Finding the biaxial strain in the (001) plane that gives Al3In2As5 (C2) a desired density

At which biaxial strain in the (001) plane does the density of Al3In2As5 (C2) come to 4.45 g/cm³, within 0.01 g/cm³? We settle this by calculations with SevenNet-l3i5+D3(BJ) in SevenNet 0.13.0. Calculations are available only at the following settings: -2, -1, 0, +1 and +2 %.

The search opens with a run at -1 %, which gives 4.59 g/cm³. With the result too high, we can rely on a simple physical fact: stretching a crystal usually lowers its density. The setting that this suggests next is +1 %, and it gives 4.50 g/cm³.

Following a straight line through the previous two results leads to about +2.1 %, so the next run is at +2 %. It gives 4.46 g/cm³. This is close enough to 4.45 g/cm³ to end the search, which took three runs in total.